This section concerns the biaxial strain in the (001) plane needed for the density of BaCaNb2O6 (P4/mmm) to reach 5.653 g/cm³, within a tolerance of 0.020 g/cm³. I ran revPBE calculations in SIESTA at successive settings. Calculations can be carried out only at the following settings: -4.5, -3, -1.5 and 0 %.

I began at 0 % and obtained 5.543 g/cm³. The value obtained so far was too low. Since stretching a crystal usually lowers its density, I chose −1.5 % as the next setting, which gave 5.655 g/cm³. This lies within the tolerance around the target of 5.653 g/cm³, so I ended the search after two runs. Interpolating between the runs, exactly 5.653 g/cm³ would be reached at about −1.47 %.